Calculations with PBEsol, run in VASP, were set up to find the biaxial strain in the (11-20) plane at which the volume per atom of Nb2AlC (P6_3/mmc) reached 14.17 Å³, give or take 0.02 Å³. Only a fixed set of settings was available for the simulations: -0.8, 0, +0.8 and +1.6 %.

At 0 %, the starting point, the result was 14.30 Å³. The value so far was too high. Since stretching a crystal usually gives it more volume, the next run used −0.8 %, which gave 14.16 Å³. With that, the target of 14.17 Å³ was met, and the search stopped. Between the runs, the precise target of 14.17 Å³ corresponded to roughly −0.743 %.